This entry searches 13 crystals of three elements for a minimum direct gap of 3.25 eV within 0.20 eV. Each candidate is calculated in turn with WC in GPAW 26.7.0. All crystal structures are those relaxed with PBEsol before the present runs. Known values of mean atomic mass for all candidates:

```
candidate	mean atomic mass (u)
NaMgF3 (Cmcm)	21
TaAlO4 (I-4m2)	45
Li8ZrO6 (R-3)	16
Ba2PI (R-3m)	108
ScGaO3 (P6_3/mmc)	33
Pb3IF5 (Cmc2_1)	94
Cd3Cu2P10 (R3m)	52
ZrSiO4 (I4_1/a)	31
Ge3PbTe4 (Cm)	117
Ta3NbO10 (Amm2)	57
NbSbO4 (Cmmm)	46
Li4ZrO4 (Cmcm)	20
ScAlO3 (P6_3/mmc)	24
```

Among crystals of three elements, a higher mean atomic mass has mostly gone with a smaller minimum direct gap in earlier results. The choice of the next candidate relies on this, within crystals of three elements only.

First candidate: ScGaO3, giving 2.07 eV. This is too low, so a crystal with a lower mean atomic mass is next: Li8ZrO6, with 16 u. It gives 5.19 eV. A straight line through the last two results puts the target at a mean atomic mass of about 27 u. ScAlO3 comes nearest among those left (24 u) and gives 3.25 eV. This crystal is the one sought, and the search ends after three runs.